We search for the thickness of a film with (110) faces that brings the electron affinity of NaCl (rock salt) to 2.083 eV within 0.006 eV, using PBE+rVV10L in VASP. The crystal structures come from an earlier relaxation with PBE. The setup permits calculations at 6, 10.1, 14.1 and 18.1 Å and at no other settings.

The search begins at 14.1 Å, which gives 2.054 eV. That is too low, and one run does not show which way to go, so the second run uses 10.1 Å. It gives 2.079 eV. That result meets the tolerance, and the search ends after two runs.